Finding a target effective hole mass among crystals that contain indium

Using the unnamed code with r2SCAN+D4, candidates from 11 crystals that contain indium are calculated one by one until one has an effective hole mass of 0.193 mₑ within 0.020 mₑ. The band gap of each candidate is known from earlier calculations, as listed below.

```
candidate	structure	band gap (eV)
GaIn2As2P	Cm	0.643
Ga3InSe4	P2_1/m	1.228
GaInSe2	P6_3mc	0.956
AlGa4InAs6	R3	0.867
In2AsP	I-42d	0.601
InAg2BS4	I-4	1.504
Al3In2As3P2	R3m	1.247
InCuSe2	P6_3/mmc	0.637
AlGa4InN6	R3	2.203
Al2In4SbAs3P2	P1	0.812
In4Se3S	P3m1	0.922
```

The choice is guided by earlier results for crystals that contain indium: where the band gap is larger, the effective hole mass is mostly larger too. A first calculation, for GaInSe2, returns 0.266 mₑ. Above target, so the search moves to a smaller band gap: Al2In4SbAs3P2 at 0.812 eV gives 0.193 mₑ. Al2In4SbAs3P2 meets the target of 0.193 mₑ with 0.193 mₑ, after two runs.